The aim of this numerical experiment is to find, among 13 crystals of three elements, one whose elastic constant C44 is 106.4 GPa within 3.0 GPa. The elastic constant C44 is calculated with PET-OMat-S in UPET, one candidate at a time. The table below gives, for each candidate, the volume per atom obtained in earlier calculations.

```
candidate     structure  volume per atom (Å³)
GePbC2           P6_3mc                  15.5
YScSi            I4/mmm                  22.8
Al2Ni5Cu         I4/mmm                  11.4
ZrCuSn2          P4/nmm                  20.4
Y2MgC2            P-6m2                  18.5
Y3GaN4            P-43m                  16.6
Ti2CuPt          P4/mmm                  15.2
FeNiSb     half-Heusler                  16.8
Ti2NiRu          P4/mmm                  14.1
LaLuS3             P3m1                  24.6
Ru3GaC            Pm-3m                  13.0
TmInFe2         Heusler                  17.2
CaMnPb           P4/nmm                  26.2
```

In earlier results for crystals of three elements, those with a larger volume per atom have mostly shown a lower elastic constant C44, and the selection of candidates relies on this.

The search starts with Ti2NiRu, whose elastic constant C44 is calculated to be 62.6 GPa. To raise the value toward the target, a crystal with a smaller volume per atom is chosen next: Al2Ni5Cu, at 11.4 Å³, which gives 126.7 GPa. By a straight line through the last two results, the target lies near a volume per atom of 12.3 Å³. Ru3GaC comes closest among the rest (13.0 Å³) and gives 104.5 GPa. This lies within the tolerance around the target of 106.4 GPa, so this crystal is the one sought, found after three runs.